At which share of Cl replaced by Br does the longitudinal speed of sound of NaCl (rock salt) reach 4.298 km/s, within 0.030 km/s? We answered this with calculations using PBEsol+D3(BJ) in SIESTA. The available runs are restricted to 0, 25, 50, 75 and 100 %, and intermediate settings were not computed.

We started at 0 %, which gives 4.837 km/s. With the first run at an extreme setting giving too high a value, there was only one way to go, and 50 % was run next, giving 4.234 km/s. Since the results at 0 % and 50 % bracket the target, the next run was at 25 %, in between. It gives 4.375 km/s. No setting meets the tolerance. The target of 4.298 km/s lies between the results at the neighbouring settings 25 % and 50 %, but neither is close enough. The nearest is 50 %, with 4.234 km/s, and a straight line between the two results reaches the target at about 39 %.